**A search of crystals that contain barium for a prescribed refractive index**

This section searches 11 crystals that contain barium for a refractive index of 1.542 within 0.030, calculating one candidate at a time with PBEsol in Quantum ESPRESSO 7.5. The band gap of each candidate is known from earlier calculations and is listed in the following table.

\begin{tabular}{lrr}
\hline
candidate & structure & band gap (eV) \\
\hline
Ba3SeS2 & P-6m2 & 2.003 \\
BaSr2Ti3O9 & P4/mmm & 1.819 \\
Ba2TaBiO6 & C2/m & 2.422 \\
BaO & rock salt & 1.883 \\
BaCl2 & P-62m & 4.396 \\
BaHF & half-Heusler & 3.644 \\
K2BaS2 & P-3m1 & 2.686 \\
Ba2TaBiO6 & R-3 & 2.510 \\
BaSrF4 & P4/mmm & 6.484 \\
Ba2BrClF2 & P4mm & 4.966 \\
BaSr3F8 & Pm-3m & 6.544 \\
\hline
\end{tabular}

Among crystals that contain barium, a larger band gap has mostly gone with a lower refractive index in earlier results, and the choice is made accordingly. The first candidate is Ba2TaBiO6 (C2/m), whose refractive index comes out as 2.372. Too high a result calls for a larger band gap. The candidate BaSr3F8, at 6.544 eV, gives 1.523. The crystal sought has thereby been found, after two runs in total.